## Worked example: which pressure yields the wanted density for BaZrO3 (cubic perovskite)

The density of BaZrO3 (cubic perovskite) depends on the pressure. We look for the pressure at which it equals 6.577 g/cm³, within 0.008 g/cm³. All runs use LDA in SIESTA. Only the settings 0, 1.5, 3 and 4.5 GPa are available for the calculations.

Start with a run at 0 GPa. This gives 6.417 g/cm³. We have a value that is too low. It is known that pressure raises the density. That points the search toward 1.5 GPa. With 1.5 GPa we obtain 6.472 g/cm³. The linear estimate is 4.4 GPa. Of the available settings, 4.5 GPa is nearest. It yields 6.575 g/cm³. This is within the tolerance. The search ends here.

The next table summarizes the runs described so far. They are listed in the order in which they were carried out.

```
pressure (GPa)  density (g/cm³)
0                         6.417
1.5                       6.472
4.5                       6.575
```